For Zn4HgTeSe4 (Imm2), the biaxial strain in the (001) plane is sought at which the volume per atom equals 24.86 Å³ to within 0.04 Å³. The calculations employ PET-OMAD-S and were run in UPET. Only the settings -2.4, -1.2, 0, +1.2 and +2.4 % are open to calculation in the present work.

The initial run was made at 0 % and produced 24.66 Å³. The value obtained so far is too low. Since stretching a crystal usually gives it more volume, the next run was made at +1.2 %, which gives 24.87 Å³.

This lies within the tolerance of the target, and the search is concluded after two runs. If the runs are interpolated, 24.86 Å³ exactly is expected at approximately +1.14 %.